Finding the biaxial strain in the (0001) plane that gives Al3Pt2 (P-3m1) a wanted density

The aim is to find the biaxial strain in the (0001) plane at which Al3Pt2 (P-3m1) has a density of 9.68 g/cm³, to within 0.02 g/cm³. Runs are made with MEAM in LAMMPS. The available settings are -2.4, -1.6, -0.8 and 0 %. Runs at other values are not possible.

The first run, at −2.4 %, gives 9.93 g/cm³. Current value: too high. Because stretching a crystal usually lowers its density, the search moves toward −1.6 %. Result: 9.84 g/cm³. A linear estimate through the two latest runs points to about −0.18 %. Taking the nearest setting, 0 %, we obtain 9.64 g/cm³. With the target between the values at −1.6 % and 0 %, the next calculation is at −0.8 %. It gives 9.74 g/cm³. Result: no setting found. Between −0.8 % and 0 % there is no further setting to try, and the target 9.68 g/cm³ lies between their results without either being within the tolerance. Closest: 0 %, 9.64 g/cm³. Estimated crossing by a straight line: about −0.32 %.